The aim is to identify which of 8 crystals of space group P-43m has an effective hole mass of 0.326 mₑ, to within 0.040 mₑ. The effective hole mass is calculated with WC in PySCF, one candidate at a time. Structural relaxation had been carried out beforehand with PBEsol, and the resulting structures were used without further change.

The following table lists the band gap of the candidates, taken from earlier calculations.

| candidate | band gap (eV) |
|---|---|
| SiSn3C4 | 1.74 |
| Si3SnC4 | 1.76 |
| Al4AsP3 | 1.21 |
| Sc3AlN4 | 2.45 |
| Al4As3P | 1.35 |
| GaAl3N4 | 3.33 |
| Ga3AlN4 | 2.26 |
| YAl3N4 | 2.33 |

The choice of candidates draws on earlier results for crystals of space group P-43m, which indicate that a larger band gap mostly goes together with a larger effective hole mass.

As the first candidate, Sc3AlN4 is calculated, yielding an effective hole mass of 1.911 mₑ.

To lower the result, a candidate with a smaller band gap is selected, namely Al4AsP3 (1.21 eV). It yields 0.311 mₑ.

With this result, the crystal sought has been found, the target of 0.326 mₑ having been met after two runs.